At which pressure does the lattice parameter b of TaPtIrW (Pmm2) reach 4.4846 Å, within 0.0020 Å? This is determined by calculations with PBEsol in VASP 6.6.1. Only the settings 0, 4, 8 and 12 GPa are available for calculation.

The search begins at 0 GPa, which gives 4.5176 Å. Because pressure usually shortens the lattice parameters, and the value obtained so far is too high, the search was moved to 8 GPa. This run gave 4.4833 Å. This falls within the tolerance, so no further settings were tried.